For LaAlO3 (cubic perovskite), which pressure brings the band gap to 3.581 eV, give or take 0.005 eV? We find out by running PBE in Quantum ESPRESSO 7.5. Calculations can be done at 0, 3, 6, 9 and 12 GPa and at no other settings.

Starting at 0 GPa, we obtain 3.480 eV. We started at the edge of the range and landed too low. From here the search can only go one way, so we try 6 GPa. This gives 3.535 eV.

Going by a straight line through the two latest runs, the target sits at about 11.0 GPa. We run at 12 GPa and obtain 3.583 eV. This lands close enough to 3.581 eV, and we stop.